**Screening crystals that contain phosphorus by Debye temperature**

This search goes through 9 crystals that contain phosphorus looking for a Debye temperature of 295.95 K (tolerance 5.00 K). Each candidate is calculated on its own, using PBEsol in the unnamed code. We already have the mean atomic mass for all candidates, listed here:

\begin{tabular}{lr}
\hline
candidate & mean atomic mass (u) \\
\hline
Al4SbAs2P (Cm) & 51.3 \\
In6As5P (P3m1) & 91.2 \\
Ca3Ag3SbP2 (P-62m) & 69.7 \\
Ga2CuPSe2 (I-4m2) & 65.3 \\
GaInAsP (Pmm2) & 72.6 \\
NaCdP (P6\_3mc) & 55.5 \\
AlGaSbP (P3m1) & 62.4 \\
Al3In3SbAs4P (Cm) & 73.2 \\
Si3P4 (P31c) & 29.7 \\
\hline
\end{tabular}

In earlier results for crystals that contain phosphorus, those with a higher mean atomic mass mostly showed a lower Debye temperature. So we lean on the mean atomic mass when choosing. Starting with Al4SbAs2P: 372.46 K. Too high, so we chose Ca3Ag3SbP2, with a higher mean atomic mass of 69.7 u. It gives 323.94 K. Going by a linear estimate, the target sits at a mean atomic mass of about 80.3 u. We ran Al3In3SbAs4P (73.2 u), the closest left, and got 289.45 K. Below target. Next is GaInAsP, with a lower mean atomic mass (72.6 u). Result: 309.33 K. Search closed after four runs without a hit. Going by the results so far and the rule we used to steer the search, the crystal we want should have a mean atomic mass between 72.6 u and 73.2 u, but none of the remaining candidates falls in that window. The closest was Al3In3SbAs4P, at 289.45 K.